This study seeks the biaxial strain in the (100) plane that brings the band gap of AlIn3As2P2 (Cm) to 0.47 eV, within 0.02 eV, by means of PBEsol calculations with VASP. Runs could be performed exclusively at 0, +1.5, +3 and +4.5 %, and no intermediate settings were considered.

The search starts at 0 % and returns 0.53 eV. A result that is too high at the outermost setting leaves only one direction open. The subsequent run therefore used +1.5 %, for which the value was 0.46 eV. This value lies within the tolerance, and the search therefore ends after two runs. An interpolation between the calculated points places exactly 0.47 eV at about +1.29 %.